The aim is to find the pressure at which KNbO3 (R3m) has an effective electron mass of 0.593 mₑ, to within 0.007 mₑ. Calculations use PBEsol in Quantum ESPRESSO. Only the settings 0, 2, 4 and 6 GPa can be used.

At 6 GPa, the first run gives 0.515 mₑ. The search started at an end of the range. That result is too low. The remaining settings all lie on one side. We run 4 GPa next and obtain 0.549 mₑ. A linear estimate from the last two runs puts the target near 1.4 GPa. We run at 2 GPa, the closest setting, and get 0.593 mₑ. The result meets the target of 0.593 mₑ within the tolerance. The search ends after three runs.

The table below lists all runs in the order they were made.

| pressure (GPa) | electron mass (mₑ) |
|---|---|
| 6 | 0.515 |
| 4 | 0.549 |
| 2 | 0.593 |